### Which of the films that contain sodium comes closest to a target electron affinity

Among 16 films that contain sodium, which one reaches an electron affinity of 3.8 eV, within 0.1 eV? Candidates are calculated one by one with HSE06@PBE in GPAW. Before these runs, all structures were relaxed with PBEsol. Based on earlier calculations, the candidates have the following band gap:

```
candidate         crystal structure                     film  band gap (eV)
NaTlF2(11-20)                  R-3m                    3.5 Å            5.3
RbNaLi2O2(100)               Pmn2_1                    3.4 Å            2.8
NaLiS2(010)                    C2/m                    9.2 Å            2.4
Cs2NaBr3(11-20)               P-3m1                    9.5 Å            5.0
Na3Li3I2Cl4(110)               P2/m                    3.5 Å            4.6
KNaF2(11-20)                   R-3m                    7.0 Å            6.8
NaLi2H3(10-10)                P-3m1                   10.5 Å            3.0
NaBiS2(010)                    Fdd2                    5.8 Å            1.5
Na3Li2Cl5(001)                    –  14 Å, Li at the surface            6.3
NaInTeSe(100)                  C2/m                   12.0 Å            2.4
NaZnF3(001)                    Pnma                   10.8 Å            6.2
NaLaO2(001)                I4_1/amd                   11.4 Å            3.3
NaLiY2Se4(010)                 C2/m                   10.1 Å            2.5
K4NaCl5(010)                   Immm                    9.2 Å            6.2
NaBiSeS(11-20)                  R3m                    4.1 Å            2.9
NaLiAl2O4(010)                 C2/m                    7.1 Å            4.8
```

Earlier results for films that contain sodium show that those with a larger band gap mostly have a smaller electron affinity, which helps guide the choice.

I began with NaTlF2(11-20) and got an electron affinity of 1.6 eV.

The value falls short, so the choice falls on NaBiS2(010), which has a smaller band gap of 1.5 eV. It gives 3.7 eV.

This crystal matches 3.8 eV within tolerance, which ends the search.